# AlInCu2O4 (P2/m): setting the minimum direct gap by biaxial strain in the (100) plane

The question is which biaxial strain in the (100) plane brings the minimum direct gap of AlInCu2O4 (P2/m) to 1.487 eV, within 0.005 eV. Calculations with r2SCAN in VASP answer it. The available settings are -1, -0.5, 0, +0.5 and +1 %. No others can be run.

At 0 %, the first result is 1.512 eV. The value exceeds the target. One run cannot show which way to go. A second run at +1 % gives 1.455 eV. The linear estimate from the last two runs is about +0.44 %. The closest setting on offer is +0.5 %. The result is 1.484 eV. The result lies within the tolerance. No further runs are needed.